### Adjusting share of Ge replaced by Si to reach a set lattice parameter a for Ge3N4 (Fd-3m)

Runs with PBEsol in CP2K are used to locate the share of Ge replaced by Si at which the lattice parameter a of Ge3N4 (Fd-3m) equals 8.3182 Å, within 0.0300 Å. Settings that can be run are limited to 0, 33.3, 66.7, 83.3 and 100 %.

Initial setting 100 %. Result: 7.7778 Å.

The starting setting was the end of the available range, and its value was too low. The search can move in one direction only. Next: 83.3 %, giving 7.8721 Å.

A straight line through the last two runs reaches the target at about 4 %. Nearest available setting 0 %: 8.3300 Å.

That meets the target 8.3182 Å within tolerance. Search stopped after three runs.